Finding the biaxial strain in the (001) plane that gives Au (fcc) the wanted in-plane stress

Calculations with LAMMPS at the EAM level are employed to determine the biaxial strain in the (001) plane at which the in-plane stress of Au (fcc) equals 0.6 GPa within 0.1 GPa. In practice this question can only be addressed at -2, -1, +1 and +2 %, since these are the only settings at which runs are possible.

The first run, at -2 %, gives -1.7 GPa. The result so far was too low, and since more stretching needs more tensile stress, the next run used -1 %, which gave -0.8 GPa. Linear estimation from the two most recent results places the target near +0.6 %. The closest setting on offer is +1 %, where the result is 0.6 GPa. As this result falls within the tolerance around the target of 0.6 GPa, the search stopped at this point.